**Finding the biaxial strain in the (0001) plane at which LaAlO3 (R-3c) reaches a given density**

Question: which biaxial strain in the (0001) plane gives LaAlO3 (R-3c) a density of 6.509 g/cm³, to within 0.007 g/cm³? Runs with Quantum ESPRESSO 7.5 at the PBEsol level settle it. We can run at -0.5, 0, +0.5 and +1 % and at no other setting.

The first run, at 0 %, gives 6.559 g/cm³. The value so far is too high. Since stretching a crystal usually lowers its density, the next setting is +0.5 %, which gives 6.509 g/cm³. The result is within tolerance, which ends the search after two runs.